## How we set the longitudinal speed of sound of BN (zinc blende) by changing the share of N replaced by As

The question was at which share of N replaced by As the longitudinal speed of sound of BN (zinc blende) would reach 8.53 km/s, within 0.30 km/s, and we answered it with PBEsol calculations in Quantum ESPRESSO. Only the settings 0, 25, 50, 75 and 100 % are admissible for the calculations.

To begin with we ran at 100 %, and the result was 7.73 km/s. That first run, at the outermost setting, gave a value that was too low. Nothing lay past it, so we went the other way to 50 %, and the result was 9.53 km/s. Going by a straight line through the two latest results, the target sat at roughly 78 %. The closest setting on offer was 75 %, which came out at 8.47 km/s. That was within the tolerance, so we stopped there.